# Al2GaInSb4 (P3m1): finding the right biaxial strain in the (0001) plane for a target mean nearest-neighbour distance

We want the mean nearest-neighbour distance of Al2GaInSb4 (P3m1) at 2.6470 Å, within 0.0020 Å, and need the biaxial strain in the (0001) plane that gets us there. Method: PBEsol, program: VASP. The available settings are limited to -3, -2, -1 and 0 %, and the answer must be sought among these.

We started at 0 % and got 2.6850 Å.

−2 % is the next setting to try, since the current value is too high and stretching a crystal usually moves its atoms apart. It comes out at 2.6590 Å.

Going by a linear estimate, about −2.9 %. The nearest setting is −3 %, giving 2.6457 Å.

Close enough to 2.6470 Å, so we're done.

Here are all the runs from above, in the order they were made:

| strain (%) | mean nearest-neighbour distance (Å) |
|---|---|
| 0 | 2.6850 |
| −2 | 2.6590 |
| −3 | 2.6457 |